It is to be determined at which thickness of a film with (001) faces a minimum direct gap of 1.158 eV ± 0.030 eV is obtained for Na3SbSe4 (I-43m). revPBE+D3(BJ) calculations are run in CP2K for this. Prior to these calculations, the structures were relaxed with PBEsol. The runs are restricted to 7.4, 11.1, 14.8 and 18.5 Å.

A first run at 18.5 Å gives 1.075 eV.

Too low a value was returned by the first run, made at an extreme setting. This left settings on a single side, of which 14.8 Å was taken next. It gave 1.145 eV. With this, the target of 1.158 eV is met within the tolerance, and the search is ended.